We wanted to find the biaxial strain in the (0001) plane at which the volume per atom of Pt3Ru5 (P-6m2) came to 14.25 Å³, within 0.02 Å³, and answered this with PBEsol calculations in Quantum ESPRESSO 7.5. Calculations were limited to the settings 0, +0.8, +1.6 and +2.4 %.

Starting at 0 %, we found 13.97 Å³. At this stage the value was too low. It is known that stretching a crystal usually gives it more volume. The search therefore continued with +1.6 %, and the result was 14.24 Å³. This fell within the tolerance, so the search was complete after two runs.